We searched 12 crystals of space group P-4m2 for a mean nearest-neighbour distance of 2.077 Å (tolerance 0.050 Å), calculating one candidate after another with PBE in VASP. Each candidate's mean atomic mass, already known, is given below.

| candidate | mean atomic mass (u) |
|---|---|
| LiMg2In2Pd3 | 75.56 |
| GaBAs2 | 57.59 |
| SiPbC2 | 64.83 |
| Cs2Li2BrCl3 | 58.24 |
| ZnHgTeS | 106.41 |
| GaInBi2 | 150.63 |
| AlBN2 | 16.45 |
| PtIrMo6 | 120.38 |
| TaNbC2 | 74.47 |
| Zr2HfNbO8 | 48.49 |
| SiGeC6 | 21.60 |
| Ba3La2Bi3 | 164.59 |

Earlier results for crystals of space group P-4m2 suggest that the mean nearest-neighbour distance is mostly larger where the mean atomic mass is higher, and the search uses this as a guide.

1. For ZnHgTeS, the first candidate, the mean nearest-neighbour distance is 2.564 Å.
2. The value is too high, so the next candidate, SiPbC2, has a lower mean atomic mass (64.83 u). It yields 2.025 Å.
3. A straight line through the last two results puts the target at a mean atomic mass of about 68.84 u. Of those left, TaNbC2 comes nearest (74.47 u), and it gives 2.093 Å.

This crystal matches the target of 2.077 Å, and the search stops.